How the pressure sets the volume per atom of Zn4CdTe5 (I-4m2)

We want to find the pressure at which the volume per atom of Zn4CdTe5 (I-4m2) reaches 28.666 Å³, within 0.100 Å³. To answer this, we run PBE+D4 calculations in CP2K. Keep in mind that runs are possible at 0, 2, 4 and 6 GPa and at no other settings.

We begin at 4 GPa, which gives 27.795 Å³.

We know that pressure lowers the volume per atom. With the current value too low, this points to 2 GPa as the next setting, and the run there gives 28.728 Å³. That lies close enough to the target of 28.666 Å³, and the search is complete after two runs.